On the change in volume per atom of potassium-doped crystals and the search for a target value

Among 14 potassium-doped crystals, we seek one with a change in volume per atom of -1.52 % within 0.10 %. The change in volume per atom is calculated for one candidate at a time with PBEsol in the unnamed code. The distance to the site's neighbours of each candidate, known from earlier calculations, is listed below.

```
candidate,crystal structure,defect,mean distance to neighbours (Å)
CsAgF3,I4/mcm,"K-doped, cell of 30 atoms",3.06
BaAgBi,P6_3/mmc,"K-doped, cell of 24 atoms",3.67
SrCuO2,Cmcm,"K-doped, cell of 32 atoms",2.71
Ba3AlAs3,Cmce,"K-doped, cell of 28 atoms",3.44
Ca5P8,C2/m,"K-doped, cell of 26 atoms",3.14
Ba4Ti2PtO10,Cmce,"K-doped, cell of 34 atoms",2.90
Ba2CaWO6,I4/m,"K-doped, cell of 30 atoms",3.00
RbCOF3,P2_1/c,"K-doped, cell of 48 atoms",3.13
CsMn2P2,I4/mmm,"K-doped, cell of 25 atoms",3.77
Sr4Te3S,Pm-3m,"K-doped, cell of 32 atoms",3.30
LiO,P6_3/mmc,"K-doped, cell of 32 atoms",2.29
Ba3Al3Ga2,P6_3/mmc,"K-doped, cell of 32 atoms",3.52
BaSi2,P6/mmm,"K-doped, cell of 36 atoms",3.46
SrO2,Cmcm,"K-doped, cell of 36 atoms",2.64
```

As earlier results for potassium-doped crystals show, candidates whose distance to the site's neighbours is larger usually have a change in volume per atom that is smaller. The search is steered by this trend.

1. The initial candidate, K-doped Ca5P8, returns a change in volume per atom of 1.82 %.
2. This result is too high, so a crystal with a larger distance to the site's neighbours is chosen next: K-doped Ba3Al3Ga2, with a distance to the site's neighbours of 3.52 Å. It gives 0.00 %.
3. The value lies above the target. The next candidate, K-doped CsMn2P2, has a larger distance to the site's neighbours of 3.77 Å and gives -1.54 %.

Accordingly, this is the crystal in question, and the search ends here.